The task: among 11 crystals of three elements, find one with a volume per atom of 20.86 Å³, give or take 0.80 Å³. Each candidate is calculated separately with PBE, using VASP. We already know the mean atomic mass of every candidate, as listed below.

| candidate | structure | mean atomic mass (u) |
|---|---|---|
| Ta2PbO3 | P-6m2 | 102.8 |
| Ga2SbP3 | P6/mmm | 59.0 |
| Sc2BeTe4 | P-6m2 | 87.0 |
| Zr2PdS3 | P6/mmm | 64.2 |
| CrSbC3 | P4mm | 42.0 |
| LiSi2N2 | I4/mmm | 18.2 |
| Ga4PN3 | Pm | 44.0 |
| LuSc4Se3 | Pm-3m | 74.0 |
| PtTeSe3 | cubic perovskite | 111.9 |
| TlCuI3 | cubic perovskite | 129.7 |
| In3GeO2 | P4/mmm | 74.8 |

Earlier results for crystals of three elements show that those with a higher mean atomic mass mostly have a larger volume per atom. We use this to guide the choice.

Starting with CrSbC3, we get 11.95 Å³. Since the result is too low, LuSc4Se3 comes next. Its mean atomic mass of 74.0 u is higher. The calculation gives 22.53 Å³. From the last two results, a straight line points to a mean atomic mass of about 68.9 u. Among those left, Zr2PdS3 is closest with 64.2 u. The calculation gives 20.96 Å³. This crystal meets the target, and we have found it after three runs.